The target is a minimum direct gap of 1.38 eV for Ga4Se3S (P3m1), with a tolerance of 0.04 eV. The setting to be varied is the biaxial strain in the (0001) plane. All runs use PBE+D3(BJ) in GPAW. Calculations are available only at the following settings: -2, -1, 0, +1 and +2 %.

A first calculation at 0 % yields 0.91 eV. So far the value is too low. To learn which way to go, we calculate at -2 % as well. This gives 1.38 eV. This is within the tolerance. No further run is needed.